We wanted to find the biaxial strain in the (010) plane at which the density of Si3Ge2SnC2 (Pm) came to 4.63 g/cm³, within 0.01 g/cm³, and answered this with GFN1-xTB calculations in tblite. Only -1.6, -0.8, 0, +0.8 and +1.6 % were open to calculation, so the answer had to be chosen from among these values.

A first run was made at 0 %. It gave 4.54 g/cm³. At this stage the value was too low. It is known that stretching a crystal usually lowers its density. The search therefore continued with −1.6 %, and the result was 4.64 g/cm³. The value was within the tolerance of the target, which ended the search.